Which biaxial strain in the (001) plane puts the band gap of Si2Ge3SnN8 (Pm) at 1.995 eV, within 0.010 eV? Calculations with PBEsol in VASP 6.6.1 settle it. Runs are only available at 0, +1, +2 and +3 %.

I started at +3 % and got 1.846 eV. Since the starting run used an extreme setting and fell short, everything left lies on one side of it. +1 % is next and gives 2.084 eV. The last two runs, joined by a straight line, put the target near +1.7 %. The closest available, +2 %, gives 1.989 eV. This hits the target: 1.989 eV at +2 %, after three runs in total.